Candidates are calculated one after another until one has a volume per atom of 17.940 Å³, within 0.500 Å³. The pool holds 11 crystals of three elements. The method is CHGNet 0.3.0 in the chgnet package.

Already known for all candidates is the mean atomic mass. It appears in the table.

| candidate | mean atomic mass (u) |
|---|---|
| Ga4SbAs3 (Pmm2) | 78 |
| Si3SnO8 (P2/m) | 28 |
| TaNbO4 (Pmmm) | 56 |
| Zn3CdO4 (Pm) | 47 |
| Ba2SnO4 (I4/mmm) | 65 |
| Y2AlN3 (Immm) | 41 |
| Al2GaN3 (I4/mmm) | 28 |
| Fe2Co3Pt3 (P-4m2) | 109 |
| Ga4InP5 (R3m) | 55 |
| CaBi2O4 (spinel) | 75 |
| HfSO (half-Heusler) | 76 |

Earlier results for crystals of three elements show a trend. Those with a higher mean atomic mass mostly have a larger volume per atom. This guides the choice of candidate.

The calculation for Ba2SnO4 comes first. Its volume per atom is 17.094 Å³.

The target is higher. Hence CaBi2O4 is tried, whose mean atomic mass is higher at 75 u. Its value is 17.834 Å³.

The crystal matches the target within the tolerance. No further candidates are needed.